We have 10 films that contain tin. We want one whose ionisation energy is 5.420 eV, give or take 0.100 eV. The ionisation energy comes from HSE06 calculations in the unnamed plane-wave code, one crystal after another. The table lists the band gap for each candidate. These values come from earlier calculations.

```json
[
  {"candidate": "SnPb3O6(11-20)", "crystal structure": "R-3", "film": "5.9 Å", "band gap (eV)": 2.564},
  {"candidate": "Ba2Sn3O8(110)", "crystal structure": "C2/m", "film": "11.4 Å", "band gap (eV)": 3.601},
  {"candidate": "CdSn4Se5(100)", "crystal structure": "I4/m", "film": "9.3 Å", "band gap (eV)": 1.017},
  {"candidate": "Ag2SnTe2Se(010)", "crystal structure": "Cmc2_1", "film": "20.1 Å", "band gap (eV)": 0.869},
  {"candidate": "MgSn2Pb2Se5(010)", "crystal structure": "Imm2", "film": "12.0 Å", "band gap (eV)": 1.144},
  {"candidate": "CaSnO3(11-20)", "crystal structure": "R-3", "film": "11.0 Å", "band gap (eV)": 3.967},
  {"candidate": "Zn2GeSnAs4(100)", "crystal structure": "I-4", "film": "8.6 Å", "band gap (eV)": 0.614},
  {"candidate": "CdSnO3(11-20)", "crystal structure": "R3c", "film": "8.3 Å", "band gap (eV)": 2.223},
  {"candidate": "Sr2SnO4(110)", "crystal structure": "Cmce", "film": "7.8 Å", "band gap (eV)": 3.941},
  {"candidate": "Sn2Te5(100)", "crystal structure": "C2/m", "film": "11.7 Å", "band gap (eV)": 1.350}
]
```

Earlier results for films that contain tin show that a larger band gap mostly goes with a higher ionisation energy. This guides the choice.

1. The search begins with SnPb3O6(11-20), which gives 5.870 eV.
2. Too high. We move to a smaller band gap and pick CdSnO3(11-20), whose band gap is 2.223 eV. This gives 7.449 eV.
3. For CdSnO3(11-20), the value moved the wrong way. The band gap alone does not decide the result. We continue. Since the result is too high, we choose a crystal with a smaller band gap. This is Zn2GeSnAs4(100), at 0.614 eV. Its result is 5.264 eV.
4. From a straight line through the two most recent points, a band gap of about 0.729 eV is expected to meet the target. Among those left, Ag2SnTe2Se(010) (0.869 eV) is nearest, and its result is 5.378 eV.

This crystal meets the target of 5.420 eV. The search ends after four runs.